# Control of minimum direct gap in HfSnSe4 (P-3m1) by biaxial strain in the (0001) plane

This study identifies, by calculation, the biaxial strain in the (0001) plane required for the minimum direct gap of HfSnSe4 (P-3m1) to equal 1.371 eV within 0.005 eV. All runs use r2SCAN+rVV10 as implemented in VASP 6.6.1. The settings considered here are limited to -1, 0, +1 and +2 %.

The first calculation, at 0 %, gives 1.338 eV. The value is too low. Since one run alone does not show which way to proceed, a further run is made at +1 %, which yields 1.369 eV. The result agrees with 1.371 eV to within the tolerance, so the search ends here, after two runs in total.